## Choice of share of Ga replaced by In for a target lattice parameter a in AlGa5P6 (Pm)

This entry determines, by PET-OMat-S calculations in UPET 0.3.1, the share of Ga replaced by In at which AlGa5P6 (Pm) attains a lattice parameter a of 7.0233 Å within 0.0200 Å. I can only run calculations at the following settings: 0, 40, 60, 80 and 100 %.

Beginning with 0 %, I get 6.7425 Å.

The first run used a setting at one end of the available range, and its result was too low. Only the settings on one side of it are left, so I run 60 % next. It gives 7.0327 Å. This is within the tolerance, so I stop here.